**How the biaxial strain in its plane can be chosen to give ZrNbTe2S2 (single layer) a set work function**

Using LDA in SIESTA 5.4.2, we search for the biaxial strain in its plane at which the work function of ZrNbTe2S2 (single layer) equals 4.971 eV to within 0.007 eV. All crystal structures had first been relaxed with r2SCAN, and the calculations were then carried out on those structures. The calculations, however, can be carried out only at -2.4, -1.2, 0, +1.2 and +2.4 %, so any answer has to come from among these settings.

Our first run is made at 0 % and returns 4.990 eV. We are above the target and need a second point to see which way to go. At +1.2 % the calculation gives 5.021 eV.

A straight line through the last two runs reaches the target at about -0.7 %. The nearest available setting is -1.2 %, which gives 4.955 eV. Between the neighbouring settings -1.2 % and 0 % the result passes through the target of 4.971 eV, but neither of them lands within the tolerance. The best we can offer is -1.2 %, at 4.955 eV. A straight line through the two results suggests that the target corresponds to roughly -0.7 %.